Screening point defects in crystals that contain tin for a target maximum gap near the Fermi level

Among 12 point defects in crystals that contain tin, which one has a maximum gap near the Fermi level equal to 1.680 eV, to within 0.100 eV? We answer this by calculating the maximum gap near the Fermi level of candidates in turn, using r2SCAN in VASP 6.6.1. From earlier calculations, the distance to the site's neighbours of each candidate is already known, as listed below.

| candidate | crystal structure | defect | mean distance to neighbours (Å) |
|---|---|---|---|
| Mg4SiSnO8 | F-43m | Cd-doped, cell of 28 atoms | 2.24 |
| Cd2SnO4 | Pbam | Zn-doped, cell of 28 atoms | 2.24 |
| Sn4Se3S5 | R3m | Nb-doped, cell of 24 atoms | 2.57 |
| Si3SnO8 | Cmmm | Sb-doped, cell of 24 atoms | 2.07 |
| Si5SnN8 | Pm | 6.25% O | 1.68 |
| SnBiSbSe4 | – | Ge-doped, sheet, cell of 28 atoms | 2.90 |
| TiSn3Se4S4 | Cm | 12.5% P | 2.35 |
| GeSn2Te2Se | P3m1 | S-doped, cell of 24 atoms | 3.11 |
| Mg2Sn3O8 | P6_3mc | Li-doped, cell of 26 atoms | 2.19 |
| SiSn6O8 | F-43m | Pb-doped, cell of 30 atoms | 2.23 |
| MgGa2SnAs4 | I-42m | Ge-doped, cell of 32 atoms | 2.53 |
| SnSeS | C2 | Ti-doped, cell of 24 atoms | 2.57 |

Previous results for point defects in crystals that contain tin suggest that a larger distance to the site's neighbours generally accompanies a smaller maximum gap near the Fermi level. The choice of candidate is guided by this.

1. The first candidate is Li-doped Mg2Sn3O8, whose maximum gap near the Fermi level comes out at 2.711 eV.
2. To bring the value down, we move to Nb-doped Sn4Se3S5, whose distance to the site's neighbours of 2.57 Å is larger. Its result is 0.453 eV.
3. The straight line through the last pair of results reaches the target at a distance to the site's neighbours of about 2.36 Å. We therefore take TiSn3Se4S4 with 12.5% P, whose distance to the site's neighbours is 2.35 Å, and find 0.245 eV.
4. The result for TiSn3Se4S4 with 12.5% P moved away from the target, against the rule of thumb, so the distance to the site's neighbours is not all that counts. The search goes on. To bring the value up, we move to Pb-doped SiSn6O8, whose distance to the site's neighbours of 2.23 Å is smaller. Its result is 1.596 eV.

So this is the crystal we were seeking, and no further candidates need be examined.